At which pressure does the band gap of La3YAl4O12 (Im-3m) reach 5.08 eV, within 0.01 eV? Calculations with HSE06@PBE in GPAW 26.7.0 answer the question. The geometries come from an earlier relaxation with PBEsol. Calculations are available only at 0, 3, 6 and 12 GPa.

The search begins at 0 GPa, which gives 5.05 eV. At the first setting, which lies at the edge of the range, the value was too low. The search continues on the only side left, with 6 GPa, and the result is 5.11 eV. The last two runs, joined by a straight line, point to about 3.0 GPa. The nearest setting on offer is 3 GPa. It gives 5.08 eV. Since the value is now within the tolerance, no further runs are needed. The search took three runs in all.

All the runs described above are collected in the following table, in the order they were carried out.

| pressure (GPa) | band gap (eV) |
|---|---|
| 0 | 5.05 |
| 6 | 5.11 |
| 3 | 5.08 |